To identify which of 10 crystals of four elements reaches a volume per atom of 16.398 Å³, within 0.500 Å³, the candidates are calculated in turn with PBEsol in VASP 6.6.1. The mean atomic mass of each candidate is already known and is listed below.

```
candidate,mean atomic mass (u)
Ba2NbBiO6 (Amm2),67.3
Mg4ZnCdO6 (C2/m),30.9
Au4PBrO4 (C2/m),96.3
Mg2AlAgS4 (Ama2),39.0
Ba2VSbO6 (Fm-3m),54.3
Sc2AlIn2N5 (R3m),41.7
Mg2CrMoN4 (P-6m2),31.6
Hf2ZnCdO6 (R3),63.1
Fe5Co2PdPt2 (P4/mmm),89.4
Y2HSe2I (Pmm2),77.3
```

The choice is guided by earlier results for crystals of four elements, in which those with a higher mean atomic mass mostly have a larger volume per atom.

For Sc2AlIn2N5, taken first, the volume per atom is found to be 11.171 Å³.

This is too low, so a crystal with a higher mean atomic mass is taken next: Ba2NbBiO6, with 67.3 u. It gives 16.642 Å³.

This crystal matches the target of 16.398 Å³, and the search is stopped.